**Finding the strain along [010] under uniaxial stress that gives MnI2 (C2/m) a chosen band gap**

This search looks for the strain along [010] under uniaxial stress that gives MnI2 (C2/m) a band gap of 2.10 eV. The tolerance is 0.01 eV. Each run uses SCAN in VASP 6.6.1. The crystal structures were relaxed beforehand with rev-vdW-DF2. Only -1.6, -0.8, 0, +0.8 and +1.6 % can be used. Other settings are not available for runs.

The opening run uses 0 %. It yields 2.19 eV.

Too high so far. To find the direction, the next run is at +0.8 %. The result is 2.24 eV.

The last two runs define a straight line. It meets the target near −1.44 %. The run is made at −1.6 %, the nearest setting, and gives 2.10 eV.

This lies within the tolerance. The search took three runs.